# Selecting the biaxial strain in the (0001) plane for a given density in Zn3TeS2 (P3m1)

This section seeks the biaxial strain in the (0001) plane for which Zn3TeS2 (P3m1) attains a density of 5.14 g/cm³, allowing a deviation of 0.01 g/cm³. The density is calculated with LDA using SIESTA 5.4.2. Runs were possible at -2, -1, 0, +1 and +2 % only, and the discussion below is confined to these settings.

A first run is made at 0 %, yielding 5.08 g/cm³. At -2 %, the calculation gives 5.21 g/cm³. This setting was selected because the preceding value was too low and because stretching a crystal usually lowers its density. A straight line through the last two results reaches the target at about -0.9 %. The nearest available setting is -1 %, which gives 5.14 g/cm³. The result agrees with the target of 5.14 g/cm³ to within the tolerance, so no further runs are required.